Volume per atom across crystals of the Cu3Au type that contain nickel: finding a match to the target

Here 9 crystals of the Cu3Au type that contain nickel are screened for a volume per atom of 13.21 Å³, with a tolerance of 0.10 Å³, by calculating one candidate after the other with SevenNet-l3i5 in SevenNet 0.13.0.

The mean atomic mass, known beforehand for all candidates, is given in the table below.

| candidate | mean atomic mass (u) |
|---|---|
| NiIr3 | 158.84 |
| Ni3Ir | 92.07 |
| Ni3Sn | 73.70 |
| Ni3Ge | 62.18 |
| GaNi3 | 61.45 |
| AlNi3 | 50.77 |
| Ni3Si | 51.04 |
| NiPt3 | 160.98 |
| CoNi3 | 58.75 |

The choice of candidates is guided by earlier results for crystals of the Cu3Au type that contain nickel, in which a higher mean atomic mass has mostly gone together with a larger volume per atom.

The search begins with Ni3Si, for which the volume per atom is 10.69 Å³.

The result is too low, so a crystal whose mean atomic mass is higher comes next. That is NiIr3 (158.84 u), which gives 13.63 Å³.

Being too high, this calls for a candidate with a mean atomic mass that is lower. Ni3Ir, at 92.07 u, gives 11.65 Å³.

Unfortunately this one ends without a hit. Every result so far, read together with the rule that steered the search, points to a mean atomic mass between 92.07 u and 158.84 u, and none of the candidates we haven't tried yet lies in that range. For the record, NiIr3 came closest to 13.21 Å³ with 13.63 Å³.